r2SCAN calculations in GPAW are used to find the pressure at which the lattice parameter a of TaCo3 (Cu3Au type) equals 3.590 Å to within 0.001 Å. Runs are available at 0, 1.5, 3 and 4.5 GPa and at no other settings.

Starting at 3 GPa, we get a result of 3.596 Å.

The value obtained so far is too high. Since pressure usually shortens the lattice parameters, the next run uses 4.5 GPa, which gives 3.590 Å.

With this result inside the tolerance, we stop after two runs.